This section finds the biaxial strain in the (0001) plane giving YFe5 (P6/mmm) a density of states near the Fermi level of 0.91 states/eV per atom, within 0.01 states/eV per atom, using PBEsol calculations in GPAW 26.7.0. Calculations are available only at -1.2, 0, +1.2 and +2.4 %.

Starting value: 0.87 states/eV per atom at 0 %.

The value is below the target, and the direction of change is not yet known. A second run at +1.2 % gives 0.91 states/eV per atom.

The result matches 0.91 states/eV per atom within the tolerance. The search ends after two runs.